## Finding the biaxial strain in the (001) plane that gives MgZnSe2 (P-4m2) a desired phonon-limited electron mobility at 300 K in the strained plane

The question addressed here is at which biaxial strain in the (001) plane the phonon-limited electron mobility at 300 K in the strained plane of MgZnSe2 (P-4m2) reaches 425 cm²/(V s), within 1 cm²/(V s), and it is answered by r2SCAN calculations in VASP 6.6.1. For the mobility, the bands were fitted to HSE06 in VASP, and the electron–phonon couplings come from a GGA in Quantum ESPRESSO. Calculations are available only at 0, +0.75, +1.5 and +2.25 %, so the answer can be given only in terms of these settings.

The search begins at 0 %, where the calculation yields 442 cm²/(V s). With the first run at one end of the range producing a value that was too high, only settings lying on one side were left to examine. Of these, +0.75 % came next, and the result was 435 cm²/(V s). From a straight line through the last two results, the target should be reached at about +1.82 %, and the run at the nearest available setting, +1.5 %, yields 425 cm²/(V s). The result is thus within the tolerance, which concludes the search after three runs.